The task is to find a crystal with a substitution energy of 2.4 eV among 15 germanium-doped crystals. A result within 0.1 eV counts. We run PBEsol in VASP, one candidate at a time.

The table below lists the distance to the site's neighbours for each candidate. These values come from earlier calculations.

| candidate | crystal structure | defect | mean distance to neighbours (Å) |
|---|---|---|---|
| Ga3PN2 | P3m1 | Ge-doped, cell of 36 atoms | 1.9178 |
| ZnSiAs2 | I-42d | Ge-doped, cell of 32 atoms | 2.4350 |
| Al3Cu2 | I4/mmm | Ge-doped, cell of 25 atoms | 2.7956 |
| MgCuSi | P-62m | Ge-doped, cell of 27 atoms | 2.6190 |
| MnCo2Si | Heusler | Ge-doped, cell of 32 atoms | 2.4410 |
| FeNi3 | Cu3Au type | Ge-doped, cell of 32 atoms | 2.5028 |
| Na9Sb2P | Immm | Ge-doped, cell of 24 atoms | 3.3670 |
| Al2In4PN5 | Cm | Ge-doped, cell of 24 atoms | 1.9683 |
| Nb6As5P | C2 | Ge-doped, cell of 36 atoms | 2.6254 |
| AlBSb2 | R3m | Ge-doped, cell of 28 atoms | 2.7486 |
| ScGaBi2O6 | R3 | Ge-doped, cell of 40 atoms | 2.2519 |
| ZrTiPt2Si2 | Pmn2_1 | Ge-doped, cell of 24 atoms | 2.6436 |
| ZrHfSi2 | Amm2 | Ge-doped, cell of 24 atoms | 2.7122 |
| AlIn2N3 | P3m1 | Ge-doped, cell of 36 atoms | 1.9786 |
| GaHO2 | Pmn2_1 | Ge-doped, cell of 32 atoms | 2.0582 |

Here a rule from germanium-doped crystals helps. As the distance to the site's neighbours goes up, the substitution energy mostly goes down in these crystals. We choose accordingly. We start with Ge-doped Na9Sb2P. The result is 2.0 eV. With the result below the target, the search moved to Ge-doped Al3Cu2, whose distance to the site's neighbours is smaller at 2.7956 Å, and obtained 0.3 eV. The result for Ge-doped Al3Cu2 moved away from the target. This goes against the rule of thumb. So the distance to the site's neighbours is not all that counts. We carry on. To bring the value up, the next candidate has a smaller distance to the site's neighbours: Ge-doped GaHO2 (2.0582 Å). The result is 2.4 eV. This crystal meets the target, 2.4 eV, and we stop after three runs.